Search over strain along [110] under uniaxial stress for a target volume per atom of MgSe (rock salt)

The task was to determine at which strain along [110] under uniaxial stress MgSe (rock salt) has a volume per atom of 21.765 Å³ to within 0.030 Å³. I answered it with PBE runs in CP2K 2026.2. My runs are restricted to a fixed set of settings, namely -1.5, 0, +1.5 and +3 %.

I began with a run at -1.5 %, which gave 21.195 Å³. The value so far is too low. Since stretching a crystal usually gives it more volume, I moved to +1.5 %, which gave 21.587 Å³.

The linear estimate from the two latest runs is +2.9 %. Taking the nearest setting, +3 %, I obtained 21.784 Å³. The result lies within the tolerance of the target, so no further runs are needed.